Using WC in GPAW, we look for the biaxial strain in the (0001) plane that gives GeO2 (P3_221) a band gap of 3.15 eV, within 0.01 eV. The geometry of each crystal comes from an earlier relaxation with PBE, which is a different method from the one used here. Calculations are available only at the following settings: -1.2, 0, +1.2 and +2.4 %.

Starting at +2.4 %, we find 3.11 eV. A value that is too low at the very edge of the range leaves only one side to search. Of the settings on that side, 0 % comes next. It gives 3.19 eV. Drawing a straight line through the last two results, we expect the target at about +1.2 %. The closest setting we can use is +1.2 %. It gives 3.15 eV. This is close enough to the target, and no further run is needed.

Taken together, the runs just described form the sequence shown in the table below.

| strain (%) | band gap (eV) |
|---|---|
| 2.4 | 3.11 |
| 0 | 3.19 |
| 1.2 | 3.15 |